Among 11 crystals of space group P4/mmm, one was sought with a heat capacity at 300 K of 19.2 J/(K·mol of atoms), within 0.2 J/(K·mol of atoms). The PET-OMAD-S calculations, run in UPET 0.3.1, took one candidate at a time. The volume per atom of the candidates had been calculated before, and the values appear in the table below.

| candidate | volume per atom (Å³) |
|---|---|
| AgRu3 | 14.150 |
| Sr2TeSe | 33.080 |
| HfTaCN | 11.178 |
| AuPt | 15.879 |
| Y2BiAs | 27.126 |
| HfNbC2 | 11.571 |
| Y2PS | 21.172 |
| AgPt | 15.655 |
| CuPt | 13.235 |
| Zr2CN | 12.230 |
| SrCaF4 | 14.572 |

Earlier results for crystals of space group P4/mmm showed that those with a larger volume per atom mostly had a higher heat capacity at 300 K, and this guided the choice.

The first candidate was Y2PS, with a heat capacity at 300 K of 23.0 J/(K·mol of atoms).

The value was too high, pointing to a smaller volume per atom. The next candidate, HfTaCN with 11.178 Å³, gave 19.2 J/(K·mol of atoms).

The match was close enough to 19.2 J/(K·mol of atoms), and the search among the crystals ended with this one.